## Target surface energy: a search across films with (10-10) faces

The aim of this search is a surface energy of 3.21 J/m² within 0.10 J/m² among 12 films with (10-10) faces. The surface energy of each candidate was calculated individually with PET-OMAD-S in UPET 0.3.1. The mean nearest-neighbour distance of each candidate is known from earlier calculations and is listed below.

\begin{tabular}{lrrr}
\hline
candidate & crystal structure & film & mean nearest-neighbour distance (Å) \\
\hline
Hf2CN(10-10) & R-3m & 4.6 Å & 2.088 \\
LuTe(10-10) & NiAs type & 10.4 Å & 2.939 \\
NiAg(10-10) & R-3m & 3.9 Å & 2.463 \\
LiSbTe2(10-10) & P-3m1 & 11.1 Å & 2.899 \\
Mo2C(10-10) & P-31m & 9.0 Å & 2.058 \\
HfTi2N3(10-10) & P-3m1 & 8.0 Å & 2.025 \\
HfNbAlC(10-10) & P-3m1 & 11.1 Å & 2.325 \\
Fe(10-10) & hcp & 4.3 Å & 2.319 \\
HgSe(10-10) & wurtzite & 11.3 Å & 2.601 \\
TlMo3Te3(10-10) & P6\_3/m & 8.2 Å & 2.807 \\
TiN(10-10) & NiAs type & 7.6 Å & 2.041 \\
NbCrGe(10-10) & P-62m & 17.4 Å & 2.491 \\
\hline
\end{tabular}

I picked the next candidate using a trend seen in earlier results for films with (10-10) faces, where those with a larger mean nearest-neighbour distance mostly have a lower surface energy.

Starting with NbCrGe(10-10), I obtain 2.61 J/m². The value is below the target. Moving to a smaller mean nearest-neighbour distance, I calculated HfNbAlC(10-10), whose mean nearest-neighbour distance is 2.325 Å, and found 2.57 J/m². The result for HfNbAlC(10-10) moved away from the target, contrary to the rule of thumb, so the mean nearest-neighbour distance is clearly not the only factor. I continued the search from here. Since the result falls short of the target, the next candidate has a smaller mean nearest-neighbour distance. I took Hf2CN(10-10) (2.088 Å) and obtained 3.49 J/m². To bring the result down, I turned to Fe(10-10), which has a larger mean nearest-neighbour distance of 2.319 Å. Its result is 3.19 J/m². This crystal is therefore the one I was looking for.